The density as a search criterion across crystals with the rutile structure

We look among 13 crystals with the rutile structure for one with a density of 10.870 g/cm³, within 0.300 g/cm³. The density is calculated for one candidate at a time, with LDA in VASP.

For each candidate, the known mean atomic mass is given below.

```
candidate,mean atomic mass (u)
WO2,72
MgF2,21
HfO2,70
OsO2,74
RuS2,55
RuO2,44
CuH2,22
SnO2,50
VO2,28
Ti2N,37
SiO2,20
Hf2N,124
TaO2,71
```

Among crystals with the rutile structure, those with a higher mean atomic mass mostly have a higher density, according to earlier results. The search uses this trend.

1. For VO2, the first candidate, the density is 4.921 g/cm³.
2. Since the value is too low, we try OsO2. Its mean atomic mass of 74 u is higher. The result is 11.748 g/cm³.
3. A straight line through the last two results puts the target at a mean atomic mass of about 68 u. Of the remaining candidates, HfO2 comes nearest, at 70 u. It gives 9.634 g/cm³.
4. Since this is too low, a crystal with a higher mean atomic mass is taken next: WO2, with a mean atomic mass of 72 u, which gives 11.026 g/cm³.

This is the crystal sought. In total, four runs were made.